**Worked exercise: finding the strain along [0001] under uniaxial stress that gives BeO (wurtzite) a chosen uniaxial stress**

We want the strain along [0001] under uniaxial stress at which BeO (wurtzite) has a uniaxial stress of 4.081 GPa. A deviation of up to 0.700 GPa is acceptable. The calculations use PET-OMAD-S+D3(BJ) in UPET 0.3.1. Only the settings -1.6, -0.8, +0.8 and +1.6 % are available for the calculations.

At +1.6 %, the calculation gives 7.444 GPa.

We have a value that is too high. It is known that more stretching needs more tensile stress. That points the search toward −0.8 %. With −0.8 % we obtain −3.812 GPa.

The linear estimate is +0.88 %. Of the available settings, +0.8 % is nearest. It yields 3.809 GPa.

The value matches the target within the tolerance. The search is complete after three runs.